Lattice parameter a of GaBP2 (P-4m2) as a function of pressure

At which pressure does the lattice parameter a of GaBP2 (P-4m2) reach 3.456 Å, within 0.002 Å? This is determined by calculations with PBEsol in VASP. No settings other than 0, 1.5, 3 and 4.5 GPa were considered in the calculations.

First, a run at 4.5 GPa is performed, giving 3.428 Å. The next run used 3 GPa, which gave 3.442 Å. This setting was chosen on the side indicated by physics, since pressure usually shortens the lattice parameters and the preceding value was too low. By a linear estimate from the last two runs, the target lies at about 1.5 GPa. The run is made at the nearest available setting, 1.5 GPa, and gives 3.457 Å. This value lies within the tolerance, so the search was concluded after three runs.